The aim was a minimum direct gap of 0.336 eV for SiGeSnSe6 (P2), within 0.005 eV, by adjusting the biaxial strain in the (100) plane. All runs were PBEsol calculations in VASP 6.6.1. We can run at -0.8, 0, +0.8 and +1.6 %, but not at anything in between or beyond those.

To begin with I did a run at 0 % and got 0.315 eV.

That is below the target. To see which way the value moves, a second run was needed, and at −0.8 % it gave 0.333 eV. That falls within the tolerance, so no further runs were needed.